At which share of Al replaced by Ga does the volume per atom of Al3InSb4 (P-43m) come to 30.784 Å³, within 0.030 Å³? This is answered with r2SCAN in VASP. Runs are available only at 0, 33.3, 66.7 and 100 %.

The first run, at 0 %, gives 30.842 Å³. Too high a result at the end of the range leaves only one direction open. The first run gave such a result. The next run therefore uses 66.7 %. It yields 30.548 Å³. The target lies between the results at 0 % and 66.7 %. So the next run is at 33.3 %, between the two. It gives 30.701 Å³. The search ends without a match. 0 % and 33.3 % are adjacent settings, and their results bracket 30.784 Å³. Neither is close enough. 0 % comes closest, at 30.842 Å³. Between the two, a straight line crosses 30.784 Å³ at about 14 %.

For reference, the runs are listed below in the order in which they were made.

\begin{tabular}{lr}
\hline
share replaced (\%) & volume per atom (Å³) \\
\hline
0 & 30.842 \\
66.7 & 30.548 \\
33.3 & 30.701 \\
\hline
\end{tabular}